# Which of the crystals of space group P4/mmm has the wanted Young's modulus

Which of 10 crystals of space group P4/mmm has a Young's modulus of 301 GPa, within 10 GPa? The Young's modulus is calculated with MACE-MPA-0 in MACE, one candidate at a time.

Earlier calculations give the mean nearest-neighbour distance for each candidate, as listed below.

| candidate | mean nearest-neighbour distance (Å) |
|---|---|
| ZrZn4Sb2As2 | 2.693 |
| GdPtSn2 | 3.172 |
| MgCd | 3.082 |
| BeNiCu2 | 2.417 |
| LuInN2 | 2.353 |
| NiAgPt2 | 2.751 |
| TiAl | 2.813 |
| CaHf2PbO6 | 2.234 |
| AgPd | 2.861 |
| NbCo2Rh | 2.645 |

Earlier results for crystals of space group P4/mmm show that those with a larger mean nearest-neighbour distance mostly have a lower Young's modulus, and this guides the choice. For the first candidate, NiAgPt2, the result is 164 GPa. Too low. Next comes LuInN2, whose mean nearest-neighbour distance is smaller at 2.353 Å, and it gives 304 GPa. This matches the target of 301 GPa within the tolerance, and after two runs the crystal sought has been found.